The question addressed here is at which biaxial strain in the (001) plane the volume per atom of InN (rock salt) reaches 12.92 Å³, within 0.02 Å³, and it is answered by PBEsol calculations in VASP 6.6.1. Calculations are available only at 0, +0.8, +1.6 and +2.4 %, so the answer can be given only in terms of these settings.

At 0 %, the initial run produces 12.57 Å³.

It is established that stretching a crystal usually gives it more volume. As the value found up to this point is too low, the search continued at +1.6 %, where the calculation gave 12.80 Å³.

The last two runs, joined by a straight line, suggest that the target lies at about +2.43 %. The next run therefore uses +2.4 %, the nearest setting available, and gives 12.92 Å³.

No further calculation is required, as this result already lies within the tolerance.

The table below summarises these runs, each listed in its place in the sequence of the work.

```
strain (%),volume per atom (Å³)
0,12.57
1.6,12.80
2.4,12.92
```